Using SIESTA 5.4.2 and RPBE, we sought the share of Te replaced by Se at which the density of HgTe (zinc blende) comes to 7.416 g/cm³, with a tolerance of 0.004 g/cm³. Runs are available only at 0, 25, 50, 75 and 100 %.

At 25 %, the starting value is 7.433 g/cm³. The value is too high. With only one point, the direction is unclear, so we try 50 %, which gives 7.459 g/cm³. From a straight line through the last two runs, the estimate is 9 %. The run at 0 %, nearest to it, gives 7.416 g/cm³. The target, 7.416 g/cm³, is met within tolerance, and the search ends.